# Finding the right shear strain between [110] and [001] for the band gap of InP (zinc blende)

You wanted to know what shear strain between [110] and [001] brings the band gap of InP (zinc blende) to 2.39 eV, give or take 0.01 eV. I ran PBE0-1/3 calculations in VASP to find out. I should mention that the crystal structures were relaxed beforehand with r2SCAN, not with the method used here. I should mention that I'm limited to 0, +1.2, +2.4 and +3.6 %, and runs at any other setting aren't possible.

Starting at 0 %, I obtained 2.53 eV.

The first run used a setting at one end of the range, and its result was too high. That leaves only the settings on one side, so I tried +1.2 % next, which gave 2.49 eV.

A straight line through the last two runs reaches the target at about +4.2 %. The nearest available setting is +3.6 %, which gave 2.39 eV.

That falls within the tolerance, so no further runs were needed.